## The density as a selection criterion for crystals that contain niobium

Out of 13 crystals that contain niobium we seek one whose density is 12.4 g/cm³ to within 0.1 g/cm³, computing the density for one candidate at a time with optB88-vdW in SIESTA. As a guide, the mean atomic mass of each candidate, already known, is listed in the following table.

```
candidate  structure  mean atomic mass (u)
Sr2NbAlO6     P4/mmm                 39.11
Nb2N           P-31m                 66.61
Nb2C           P-31m                 65.94
TaNb2W3C5         Cm                 88.94
NbC              R3m                 52.46
Ti5Nb           Pmmm                 55.37
NbN          WC type                 53.46
NbS2            R-3m                 52.34
NbAlPb2O6      Fm-3m                 63.03
Ba3NbRhO7       I4mm                 59.98
Li2NbBiO6         R3                 41.18
LaScNb2O8         Cm                 41.47
TiNbO4          Cmmm                 34.13
```

The choice of candidates is guided by a trend seen in earlier results for crystals that contain niobium: where the mean atomic mass is higher, the density is mostly higher as well. NbS2 is calculated first, and its density is 4.3 g/cm³. Since the value is too low, the next crystal should have a higher mean atomic mass. The choice is TaNb2W3C5, at 88.94 u, and it yields 12.5 g/cm³. This crystal is the one that was looked for, so the search ends here.